Among 12 crystals that contain nickel, I want one whose density is 4.951 g/cm³, within 0.300 g/cm³. I run PBE in VASP 6.6.1, one candidate after another.

Each candidate with its known mean atomic mass:

| candidate | structure | mean atomic mass (u) |
|---|---|---|
| Fe2CoNi2Pd2Pt | Pmmm | 86.99 |
| MgNiBi | half-Heusler | 97.33 |
| Al2Ni | Immm | 37.55 |
| Fe4Ni | I4/mmm | 56.41 |
| MnCo4Ni3 | P-4m2 | 58.34 |
| FeNi2Pt | P2/m | 92.08 |
| NiO | P4_2/mmc | 37.35 |
| NiMo2 | fluorite | 83.53 |
| Ni2PdPtSi4 | Pm | 66.40 |
| Fe2Ni | Cmcm | 56.79 |
| NiPd2PtGe2 | P-4m2 | 101.98 |
| Al3Ni | I4/mmm | 34.91 |

Previous results for crystals that contain nickel link mean atomic mass and density. Those with a higher mean atomic mass mostly have a higher density, and I choose on that basis. I begin with NiMo2 and get a density of 8.747 g/cm³. That is above the target. Next is Fe4Ni, with a lower mean atomic mass of 56.41 u. Result: 8.024 g/cm³. Too high. Moving to a lower mean atomic mass, the next choice is NiO (37.35 u), which yields 6.165 g/cm³. The result is above the target, so the next pick has a lower mean atomic mass. That is Al3Ni, with 34.91 u, and it gives 4.066 g/cm³. The search did not find the crystal. I expect its mean atomic mass to be between 34.91 u and 37.35 u, given the results so far and the rule that guided the search. No untried candidate lies in that window. The nearest was Al3Ni, at 4.066 g/cm³.